At what pressure does the minimum direct gap of LiZnP (half-Heusler) come to 1.652 eV, within 0.040 eV? To find out, we ran PBEsol calculations in FLEUR at several settings. Because runs can only be done at 0, 3, 6 and 12 GPa, the question has to be settled at one of these settings.

The search begins at 6 GPa, where the value is 2.045 eV. That is above the target. To see which way the value moves, we also ran at 3 GPa and obtained 1.853 eV. Fitting a straight line through the two most recent results gives about -0.1 GPa, and the nearest setting, 0 GPa, yields 1.633 eV. This lies within the tolerance of the target, so the search ends here, after three runs.